Progress report: pressure and the mean nearest-neighbour distance of ReMo (P3m1)

I am looking for the pressure at which the mean nearest-neighbour distance of ReMo (P3m1) comes to 2.726 Å (within 0.002 Å), using PBE in GPAW 26.7.0. My runs are restricted to 0, 4, 8 and 16 GPa.

At 0 GPa I get 2.743 Å. The value so far was too high. Since pressure usually brings the atoms closer together, I moved to 4 GPa, on the side this points to, and obtained 2.734 Å. A straight line through the last two runs reaches the target at about 7.6 GPa. The nearest available setting is 8 GPa, which gives 2.726 Å. That is close enough to the target of 2.726 Å, and the search ends here.